Tuning the volume per atom of PbTe (zinc blende) through the pressure

The aim of this part of the work was to locate the pressure for which the volume per atom of PbTe (zinc blende) equals 26.87 Å³ within a tolerance of 0.30 Å³. The calculations were carried out with PBE in the unnamed plane-wave code. Since runs are possible only at -2, -1, 0, 1.8, 3, 4.2, 9, 15, 18, 30, 45, 50, 60, 75 and 100 GPa, the answer is restricted to these values.

The search started from -1 GPa, which gives a value of 51.59 Å³. It is known that pressure lowers the volume per atom. As the current result was too high, this pointed to 4.2 GPa as the next setting, and the run there gave 43.31 Å³. From a linear estimate through the previous two runs, the target should lie at about 14.5 GPa. The closest setting that can be used is 15 GPa, and it gives 35.84 Å³. Drawing a straight line through the last two points suggests that the target is reached at roughly 28.0 GPa. At the nearest available setting, 30 GPa, the calculation yields 30.79 Å³. The straight line defined by the last two results crosses the target at approximately 41.6 GPa, so the next run was made at 45 GPa, the nearest available setting. It yields 27.75 Å³. A straight line through the last two results reaches the target at about 49.3 GPa. The nearest available setting is 50 GPa, which gives 26.98 Å³. The result is thus within the tolerance, and the search concluded after six runs in total.